### Search over the strain along [001] under uniaxial stress for a target volume per atom of SnGeSiC (Pmn2_1)

The aim was to find the strain along [001] under uniaxial stress at which the volume per atom of SnGeSiC (Pmn2_1) reached 18.32 Å³ within 0.01 Å³. This was determined from PBEsol calculations in VASP. The grid of settings comprised -2, -1, 0, +1 and +2 % only.

At 0 %, the initial calculation yielded 18.18 Å³. The value obtained so far was too low. Since stretching a crystal usually gives it more volume, the next run used +1 %, which gave 18.25 Å³. A straight line through the last two runs reached the target at about +2.0 %. The nearest available setting was +2 %, which gave 18.33 Å³. This agreed with the target of 18.32 Å³ within the tolerance, and no more runs were needed after three runs.